## Exercise: a search through crystals that contain nitrogen for a chosen minimum direct gap

Here we search for a minimum direct gap of 1.20 eV, within 0.20 eV, among 13 crystals that contain nitrogen. Candidates are calculated one at a time with r2SCAN+D3(BJ) in VASP. All calculations start from structures relaxed beforehand with PBE. Each candidate comes with a known mean atomic mass, shown in this table.

```json
[
  {"candidate": "Ge3N4 (Fd-3m)", "mean atomic mass (u)": 39.1},
  {"candidate": "Al2BAsN4 (Pm)", "mean atomic mass (u)": 24.5},
  {"candidate": "SiGe5N8 (Pm)", "mean atomic mass (u)": 35.9},
  {"candidate": "Si3Ge3N8 (Imm2)", "mean atomic mass (u)": 29.6},
  {"candidate": "GaN (wurtzite)", "mean atomic mass (u)": 41.9},
  {"candidate": "Al2Ga3SbN6 (Cm)", "mean atomic mass (u)": 39.1},
  {"candidate": "Si3N4 (P6_3/m)", "mean atomic mass (u)": 20.0},
  {"candidate": "ZnSiN2 (R3m)", "mean atomic mass (u)": 30.4},
  {"candidate": "Zn3Si2GeN6 (P31m)", "mean atomic mass (u)": 34.1},
  {"candidate": "Al7InP4N4 (Cm)", "mean atomic mass (u)": 30.2},
  {"candidate": "Si2GeN4 (P2_1/m)", "mean atomic mass (u)": 26.4},
  {"candidate": "AlGaIn2N4 (Cm)", "mean atomic mass (u)": 47.8},
  {"candidate": "AlB5N6 (P3m1)", "mean atomic mass (u)": 13.8}
]
```

Earlier results for crystals that contain nitrogen show that those with a higher mean atomic mass mostly have a smaller minimum direct gap. We use this to guide the choice.

The first candidate is Si3N4, and its minimum direct gap comes out as 5.11 eV. We need a lower result, which points to a higher mean atomic mass. GaN, with 41.9 u, gives 2.12 eV. The result is above the target. We therefore pick a crystal with a higher mean atomic mass, AlGaIn2N4 (47.8 u), and get 1.12 eV. That meets the target of 1.20 eV within the tolerance, so this is the crystal we wanted.